## Screening of crystals that contain cadmium for a given bulk modulus

Among 15 crystals that contain cadmium, one with a bulk modulus of 92.63 GPa (tolerance 3.00 GPa) is sought. Candidates are calculated one by one using MACE-MPA-0 in MACE 0.3.16.

For each candidate, the formation energy from earlier calculations is as follows.

```
candidate,structure,formation energy (eV/atom)
Be3CdTe2S2,R3m,-0.51
In2CdGeBi4,I-42m,0.10
ZnCd4O5,I4/m,-1.19
MgZnCd2Te2Se2,P1,-0.69
Mg2Cd6Se5S3,Cm,-0.80
Mg2Zn5CdO8,P1,-1.81
Zn2Cd2Se3S,Pm,-0.67
MnZnCd2Te4,Cm,-0.40
CdSnS3,R-3,-0.41
SrCdSn2O6,R3,-1.98
MgZn6CdO8,Imm2,-1.63
MgZnCd4O6,P3m1,-1.45
GaCd4AgO6,P2/m,-1.10
CdHg4TeS4,R3m,-0.22
Cd6TeSeS4,C222,-0.60
```

In earlier results for crystals that contain cadmium, formation energies and bulk moduli mostly moved in opposite directions: a higher formation energy, a lower bulk modulus. This trend guides the selection here.

1. The first candidate is MgZnCd2Te2Se2. Its bulk modulus comes out as 40.46 GPa.
2. Too low. Moving to a lower formation energy, MgZn6CdO8 (-1.63 eV/atom) is calculated and yields 104.85 GPa.
3. A straight line through the two latest points meets the target near a formation energy of -1.45 eV/atom, so MgZnCd4O6 (-1.45 eV/atom) is chosen. Result: 95.95 GPa.
4. By a linear estimate the target corresponds to a formation energy of about -1.38 eV/atom. The nearest remaining candidate, ZnCd4O5 (-1.19 eV/atom), gives 129.20 GPa.
5. The result for ZnCd4O5 moved away from the target, against the rule of thumb. Formation energy is therefore not the only factor. The search continues. Since the result is above target, Mg2Cd6Se5S3 is chosen for its higher formation energy of -0.80 eV/atom. It gives 43.38 GPa.
6. A straight line through the last two results puts the target at a formation energy of about -1.02 eV/atom. Of the remaining candidates, GaCd4AgO6 (-1.10 eV/atom) is nearest. It gives 93.55 GPa.

This crystal meets the target, and no further candidates need to be checked.